Out of 13 films that contain iron, we look for one with a net spin moment per atom of 0.555 μB, within 0.070 μB, and compute the net spin moment per atom one candidate at a time with PBE in VASP.

Here is the density of states near the Fermi level for each candidate, taken from earlier calculations.

| candidate | crystal structure | film | DOS within 0.2 eV of the Fermi level (states/eV per atom) |
|---|---|---|---|
| CaFe2AsP(101) | – | 7 Å, As at the surface | 0.808 |
| FeNi4Pt2(11-20) | R-3m | 6.6 Å | 1.471 |
| FePd(110) | P4/mmm | 11.5 Å | 0.890 |
| MnFeCo5(100) | – | 8 Å, Mn at the surface | 1.129 |
| Fe2PdPt(110) | P4/mmm | 7.7 Å | 0.995 |
| FeCu4(10-11) | R-3m | 6.6 Å | 0.542 |
| FeNiCuO3(001) | – | 13 Å, Cu at the surface | 0.489 |
| Fe2Co2Ni(001) | C2/m | 10.9 Å | 1.109 |
| YFe2B2(100) | I4/mmm | 7.2 Å | 0.613 |
| Fe2Ni(10-10) | P-3m1 | 3.5 Å | 1.212 |
| Fe4Ni(010) | Fmmm | 4.0 Å | 1.192 |
| FeNiB2(100) | I-4m2 | 5.9 Å | 0.574 |
| AlFe3(110) | Fm-3m | 6.1 Å | 0.999 |

For films that contain iron, earlier results tell us something useful: when the density of states near the Fermi level is higher, the net spin moment per atom is mostly larger too. So we let the density of states near the Fermi level steer the search.

We start with Fe2Ni(10-10), and its net spin moment per atom comes out at 2.208 μB.

Too high. We move to a lower density of states near the Fermi level and take FeCu4(10-11), whose density of states near the Fermi level is 0.542 states/eV per atom. It gives 0.550 μB.

So FeCu4(10-11) is our answer, with 0.550 μB. It takes two runs to get there.